**Finding the strain along [001] under uniaxial stress that gives SiGe (Pmma) its wanted minimum direct gap**

For SiGe (Pmma), we search for the strain along [001] under uniaxial stress that brings the minimum direct gap to 0.451 eV, within 0.006 eV. Each run uses PBEsol in GPAW 26.7.0. The available runs use -2.4, -1.6, -0.8 and 0 %, and nothing lies in between.

At 0 %, the first calculation yields 0.496 eV. The search starts at the end of the available range, but the value there is too high. As a result, every remaining candidate lies on one side, and -0.8 % comes next. It yields 0.468 eV. Drawing a straight line through the last two results, we expect the target at about -1.29 %. The closest setting we can use is -1.6 %, which yields 0.438 eV. Neither -1.6 % nor -0.8 % reaches the target within the tolerance, although their results lie on either side of 0.451 eV, and no setting exists between them. The search therefore reports -1.6 %, the closer of the two, with 0.438 eV. Connecting the two results by a straight line gives about -1.25 % for the target.